Among 11 crystals of space group P3m1 that contain iodine, a crystal with a Fermi velocity of 6.003 ×10⁵ m/s within 0.200 ×10⁵ m/s is sought. The Fermi velocity is obtained for one candidate after another from PBEsol calculations in VASP. Values of the mean nearest-neighbour distance from earlier calculations are available for all candidates and are tabulated below.

| candidate | mean nearest-neighbour distance (Å) |
|---|---|
| Co2IN | 1.980 |
| CoNiSbI | 2.562 |
| Hg2AsI | 2.791 |
| AgHgI2 | 2.847 |
| Mn2PI | 2.396 |
| Ni2PI | 2.233 |
| FeNiSbI | 2.566 |
| Hg2BiI | 2.937 |
| Cd2AsI | 2.761 |
| Hg2SbI | 2.893 |
| MnNiSbI | 2.629 |

The selection relies on a trend seen in earlier results for crystals of space group P3m1 that contain iodine: those with a larger mean nearest-neighbour distance mostly have a higher Fermi velocity.

For AgHgI2, the first candidate, the calculated Fermi velocity is 2.126 ×10⁵ m/s.

To raise the result, the next crystal has a larger mean nearest-neighbour distance: Hg2BiI, at 2.937 Å. Its calculation gives 6.120 ×10⁵ m/s.

The search is therefore complete, with this crystal as the result after two runs.